Which pressure gives ZrHf2SiO8 (Cm) a density of 6.84 g/cm³, within 0.04 g/cm³? This is found by calculation, with PET-OMat-S in UPET 0.3.1. Runs are possible only at 0, 2.5, 5, 7.5 and 10 GPa.

The search begins at 0 GPa, which gives 6.44 g/cm³.

2.5 GPa is tried next because the value so far is too low and pressure raises the density. The result is 6.75 g/cm³.

Still short of the target, so the search continues in the same direction to 5 GPa, giving 6.94 g/cm³.

No available setting reaches 6.84 g/cm³ within the tolerance. The target sits between the neighbouring settings 2.5 GPa and 5 GPa, and a straight line between their results meets it at about 3.7 GPa. The nearer of the two is 2.5 GPa, which gives 6.75 g/cm³.